# Biaxial strain in the (010) plane needed for a chosen volume per atom in WSnO5 (Amm2)

Goal: find the biaxial strain in the (010) plane that gives WSnO5 (Amm2) a volume per atom of 13.6 Å³, to within 0.1 Å³. Each run is a PBEsol calculation in the unnamed plane-wave code. The search is limited to -2, -1, 0, +1 and +2 %. Runs at other settings are not possible.

First run: 0 %, giving 14.0 Å³. Because stretching a crystal usually gives it more volume, a result that is too high calls for a move toward -2 %. That run gives 13.6 Å³. This lies within the tolerance of the target. The search took two runs.